### A target band gap among crystals with the half-Heusler structure

Below, 8 crystals with the half-Heusler structure are examined one at a time until one has a band gap within 0.060 eV of 0.787 eV. Each band gap is calculated with SCAN in GPAW. Earlier calculations give the formation energy for every candidate, as shown in the following table.

| candidate | formation energy (eV/atom) |
|---|---|
| TiNiSn | −0.6762 |
| NaSrAs | −0.9972 |
| LiMgSn | −0.1239 |
| HfNiGe | −0.8798 |
| TiNiGe | −0.8326 |
| KNaSe | −1.2030 |
| LiAlGe | −0.3324 |
| TiNiSi | −0.8476 |

Among crystals with the half-Heusler structure, a higher formation energy has mostly gone with a smaller band gap in earlier results. We use this to pick the next candidate.

For the first candidate, KNaSe, the band gap comes out as 2.552 eV. Since the result exceeds the target, the next choice is LiAlGe, whose formation energy of −0.3324 eV/atom is higher. It yields 0.191 eV. A straight line through the last two results puts the target at a formation energy of about −0.5522 eV/atom. Of the remaining candidates, TiNiSn comes nearest (−0.6762 eV/atom), and it gives 0.545 eV. From a linear estimate based on the last two results, the target should lie at a formation energy of roughly −0.9112 eV/atom. We take HfNiGe, whose formation energy of −0.8798 eV/atom is nearest, and get 0.746 eV. The search therefore ends with this crystal.